SnSiO4 (Cmmm): matching a target band gap through the biaxial strain in the (010) plane

Our goal was a band gap of 3.791 eV, within 0.030 eV, for SnSiO4 (Cmmm). The question was which biaxial strain in the (010) plane gave this, and we found out by calculation with G0W0@PBE in VASP. All structures had been relaxed with PBEsol before we ran the calculations described here. We could only run calculations at 0, +0.5, +1 and +1.5 %, so we limited the search to these settings.

At +0.5 %, the first calculation gave 3.963 eV. We were above the target and did not yet know the direction, so we tested 0 %. The result was 4.139 eV.

A linear estimate from the last two runs put the target near +0.99 %. We used +1 %, the closest setting we could take, and obtained 3.800 eV. Since this was close enough to the target of 3.791 eV, no further runs were needed.